### Finding the pressure that gives Sc3BN4 (Pm) the wanted lattice parameter a

At which pressure does the lattice parameter a of Sc3BN4 (Pm) come to 4.5220 Å, within 0.0020 Å? We answer this with calculations using PBEsol in VASP 6.6.1. Calculations were possible only at 0, 3, 6 and 9 GPa.

The search begins at 0 GPa, with a result of 4.5561 Å. The value so far is too high. Since pressure usually shortens the lattice parameters, the next setting should lie on the side that corrects this, so we try 6 GPa, which gives 4.5345 Å. A straight line through the last two runs reaches the target at about 9.5 GPa. The nearest available setting is 9 GPa, which gives 4.5234 Å. With this result inside the tolerance, we can stop the search.